This section determines, by rev-vdW-DF2 calculations in VASP 6.6.1, the biaxial strain in the (0001) plane that brings the density of NbWP2Br2 (P-6m2) to 7.09 g/cm³ within 0.02 g/cm³. Calculations are available only at the following settings: -1.6, -0.8, 0, +0.8 and +1.6 %.

Starting at 0 %, the result is 7.14 g/cm³.

The current result is too high, and stretching a crystal usually lowers its density. The search therefore moves to +0.8 %. Result: 7.06 g/cm³. None of the available settings gives a result within the tolerance of the target value. The results for 0 % and +0.8 %, which are neighbours, enclose 7.09 g/cm³. The closer one belongs to +0.8 % and amounts to 7.06 g/cm³. Linear interpolation places the target at about +0.50 %.